## Exercise: finding a wanted volume per atom among crystals of space group P-3m1

There are 13 candidates, all of them crystals of space group P-3m1. We want one with a volume per atom of 19.87 Å³, accurate to 0.70 Å³. The calculations use PBE, run in the unnamed code.

The table below gives the known mean atomic mass of every candidate.

```
candidate	mean atomic mass (u)
Si2S3	30
NbMo3Te8	117
Na6Bi	50
Na3B2	18
SiSn5	104
Al3Pt	69
Si2Te4S	86
Ge	73
CoSi2	38
Ti2Cl	44
TiGeSe4	73
NaMg2Si2	26
Zr2H3	37
```

Earlier results give us a guide for crystals of space group P-3m1. The mean atomic mass and the volume per atom mostly rise together in them. So a higher mean atomic mass points to a larger volume per atom. Step 1: calculate CoSi2. The result is 16.10 Å³. The result falls short of the target. The next candidate should have a higher mean atomic mass. We take Na6Bi, whose mean atomic mass is 50 u, and obtain 34.94 Å³. Too high. Next comes Ti2Cl, with a lower mean atomic mass of 44 u. It yields 20.02 Å³. The tolerance is met. We have found the crystal after three runs.